The task is to pick out, from 11 crystals of three elements, a crystal whose minimum direct gap is 2.4 eV within 0.1 eV. Candidates are run one after another with r2SCAN0 in VASP 6.6.1. These calculations use geometries relaxed earlier with PBE.

The mean atomic mass of each candidate is already known:

| candidate | structure | mean atomic mass (u) |
|---|---|---|
| BaTiO3 | Amm2 | 46.64 |
| GaInAs2 | P3m1 | 83.60 |
| In4AsP3 | Amm2 | 78.39 |
| ZnCdO2 | Cm | 52.45 |
| Cs2TeSe2 | Cmc2_1 | 110.27 |
| ZnPb3Se4 | R-3m | 125.36 |
| Cd5Te3Se2 | Cm | 110.28 |
| Al3As2P | I-4m2 | 43.63 |
| PbSb2O6 | P-31m | 60.75 |
| MgZn2O3 | P3m1 | 33.84 |
| GeSnO4 | Cmmm | 42.56 |

Guide for the search: among crystals of three elements, the mean atomic mass and the minimum direct gap have mostly moved in opposite directions in earlier results, a higher mean atomic mass going with a smaller minimum direct gap.

1. Run 1: Al3As2P, with a minimum direct gap of 3.4 eV.
2. Result above target. Next candidate PbSb2O6, whose mean atomic mass of 60.75 u is higher. It gives 4.7 eV.
3. The result for PbSb2O6 moved away from the target, against the rule of thumb, so mean atomic mass is not all that counts. Carrying on. Result above target. Next candidate Cd5Te3Se2, whose mean atomic mass of 110.28 u is higher. It gives 2.1 eV.
4. Linear estimate from the last two results: target near a mean atomic mass of 104.56 u. Closest remaining candidate is Cs2TeSe2 (110.27 u). Result: 2.4 eV.

This is the crystal sought (target 2.4 eV). Search stopped after four runs.